This section records a search for the biaxial strain in the (10-10) plane that brings the mean nearest-neighbour distance of ScAlN2 (R3m) to 1.953 Å, with a tolerance of 0.001 Å. All runs use PBEsol in Quantum ESPRESSO 7.5. Calculations are available only at the following settings: -0.75, 0, +0.75 and +1.5 %.

The first run, at 0 %, gives 1.948 Å.

Because stretching a crystal usually moves its atoms apart, a value that is too low points the search towards +0.75 %, where the result is 1.953 Å.

The result agrees with the target of 1.953 Å within the tolerance, so the search stops here.